**Tuning the density of Ba3WS6 (Fm-3m) through the pressure**

Here is our question. At which pressure does the density of Ba3WS6 (Fm-3m) reach 4.853 g/cm³, within 0.020 g/cm³? We answer it with PBE calculations in CP2K. Keep in mind that only a few settings are available. They are 0, 1.5, 3, 4.5 and 6 GPa.

Our starting point is 3 GPa. There the calculation gives 4.634 g/cm³.

The current value is too low. Here the physics helps, since pressure raises the density. The next setting is therefore 6 GPa. It gives 4.843 g/cm³. This value lies within the tolerance. The search ends after two runs.